### Setting the lattice parameter a of Ba2CaTeO6 (Fm-3m) by means of pressure

The lattice parameter a of Ba2CaTeO6 (Fm-3m) depends on the pressure. The aim is a value of 8.38 Å, within 0.01 Å. The runs use r2SCAN+SOC in the unnamed plane-wave code. Calculations are available only at 0, 3, 6 and 12 GPa.

A first calculation at 0 GPa yields 8.41 Å.

A result that is too high calls for a change of setting. The change is chosen because pressure usually shortens the lattice parameters. 3 GPa is taken next. It yields 8.34 Å.

Settings 0 GPa and 3 GPa are neighbours. One result lies above 8.38 Å, the other below it. Both are outside the tolerance. The closer result belongs to 0 GPa and is 8.41 Å. A linear estimate places the target at about 1.3 GPa.